Setting the lattice parameter a of SiGeSn2 (P3m1) by variation of pressure

This entry records a search for the pressure at which SiGeSn2 (P3m1) has a lattice parameter a of 4.29 Å, to within 0.01 Å. All runs use PBE in VASP 6.6.1. Only the settings 0, 1.5, 3 and 4.5 GPa were available for the calculations.

At 0 GPa, the result was 4.33 Å. Since the value so far is too high and pressure usually shortens the lattice parameters, the search continued with 1.5 GPa. This run gave 4.29 Å. The target is thus met within the tolerance, and the search concludes.